Here we go through 10 crystals that contain cadmium, calculating the Debye temperature of one at a time with PET-OMat-S in UPET 0.3.1, until one reaches 226.30 K within 6.00 K.

Here are the volumes per atom of the candidates, from calculations done before.

\begin{tabular}{lr}
\hline
candidate & volume per atom (Å³) \\
\hline
CdCoIrSi (P4mm) & 14.045 \\
CaCdPCl (Pmm2) & 24.301 \\
Zn2Cd6Se5S3 (Cm) & 26.891 \\
MnCrCd2Pt2 (Cm) & 21.235 \\
Zn2CdNiO4 (Amm2) & 13.977 \\
MgCd3Te4 (P-43m) & 35.869 \\
ZnCd2HgS4 (Pc) & 24.712 \\
Mg3CdS4 (P-43m) & 23.826 \\
CdAg2SiTe4 (Aem2) & 32.810 \\
Cd4Te2SeS (Cm) & 32.012 \\
\hline
\end{tabular}

Among crystals that contain cadmium, a larger volume per atom has in earlier results mostly gone with a lower Debye temperature, and we use this to pick the next candidate.

Our first choice is CdAg2SiTe4, with a result of 152.99 K. This is too low, so we go to a crystal with a smaller volume per atom: CaCdPCl, whose volume per atom is 24.301 Å³. It gives 279.24 K. From the last two results, a linear estimate suggests a volume per atom of about 27.869 Å³. We take Zn2Cd6Se5S3, the nearest remaining crystal at 26.891 Å³, and get 211.21 K. A linear estimate from the last two results places the target near a volume per atom of 26.317 Å³. The closest remaining candidate is ZnCd2HgS4, with 24.712 Å³. It gives 225.89 K. This is the crystal we were after, which ends the search after four runs.